The question is at which biaxial strain in the (001) plane the band gap of InP (zinc blende) reaches 1.06 eV, within 0.01 eV. This is answered by calculations with HSE06@PBE in GPAW. Prior to these calculations, the geometries were relaxed using another method, PBE. Only a fixed set of settings can be used for the runs, namely -2, -1, 0, +1 and +2 %.

The first run, at +1 %, gives 0.93 eV.

This is too low, and from one run the direction to go is not known, so a second run is made at +2 %. It gives 0.81 eV.

A straight line through the last two runs reaches the target at about −0.1 %. The nearest available setting is 0 %, which gives 1.06 eV.

The target of 1.06 eV is thus met within tolerance, and the search stops here.